# The pressure that gives TiWC (P3m1) a chosen volume per atom

At which pressure does the volume per atom of TiWC (P3m1) reach 11.974 Å³? A deviation of 0.020 Å³ is allowed. The runs use PET-MAD-S 1.6 in UPET. The settings at which a calculation may be performed are restricted to 0, 2.5, 5 and 10 GPa.

The search begins at 0 GPa. There the value is 12.449 Å³. So far the result was too high. It is known that pressure lowers the volume per atom. That pointed to 2.5 GPa as the next setting. The run gave 12.320 Å³. The last two runs give a straight line. That line hits the target at roughly 9.2 GPa. So the next run is at 10 GPa. It yields 11.965 Å³. This result is within the tolerance. In total the search used three runs.